For Ti4VCN4 (R3m) we set out to find the strain along [0001] under uniaxial stress at which its transverse strain reaches 0.110 %, within 0.020 %, by calculation with PBE in VASP. Only the settings -1, -0.5, +0.5 and +1 % were available for runs, and no values between them have been computed.

The search opened with a run at −1 %, which gave 0.252 %. Since a crystal that is stretched in one direction usually shrinks across it, and the value found so far was too high, the search shifted to +0.5 %, where the result was −0.122 %. A linear estimate from the latest two points places the target at roughly −0.43 %, and the run at the nearest setting, −0.5 %, returned 0.124 %. The result matches the target of 0.110 % within the tolerance, and with three runs made the search was finished.